The task is to find which of 11 films that contain molybdenum has a density of states near the Fermi level of 0.37 states/eV per atom, within 0.03 states/eV per atom. The density of states near the Fermi level is calculated for one candidate at a time with PBEsol in Quantum ESPRESSO 7.5. Values of mean nearest-neighbour distance for each candidate, from earlier calculations, are listed below.

| candidate | crystal structure | film | mean nearest-neighbour distance (Å) |
|---|---|---|---|
| ReMo2(100) | Fmmm | 4.7 Å | 2.544 |
| W2Mo(001) | Fmmm | 20.0 Å | 2.689 |
| LiMoO2(11-20) | R-3m | 8.3 Å | 2.001 |
| IrMoO5(110) | Amm2 | 6.8 Å | 1.793 |
| Mo2SiC(100) | Pmn2_1 | 8.9 Å | 2.118 |
| MoC(10-10) | NiAs type | 7.5 Å | 2.119 |
| MoB4(110) | Immm | 10.1 Å | 1.830 |
| TiNbMo2(010) | – | 9 Å, Nb at the surface | 2.645 |
| TiMo3N2(010) | Imm2 | 8.4 Å | 2.046 |
| W2Mo5(0001) | R-3m | 19.0 Å | 2.638 |
| MoB2(10-11) | P6/mmm | 6.1 Å | 1.895 |

Among films that contain molybdenum, a larger mean nearest-neighbour distance has mostly been found together with a higher density of states near the Fermi level in earlier results. This trend is used to select candidates. MoC(10-10) is calculated first and gives 0.41 states/eV per atom. Above target. Next is TiMo3N2(010), with a smaller mean nearest-neighbour distance (2.046 Å). Result: 0.62 states/eV per atom. Contrary to expectation, TiMo3N2(010) lies further from the target. Factors other than the mean nearest-neighbour distance evidently matter, and the search goes on. Since the value is above the target, IrMoO5(110) is chosen next for its smaller mean nearest-neighbour distance of 1.793 Å. It yields 0.34 states/eV per atom. With this result the target of 0.37 states/eV per atom is met. This is the crystal sought.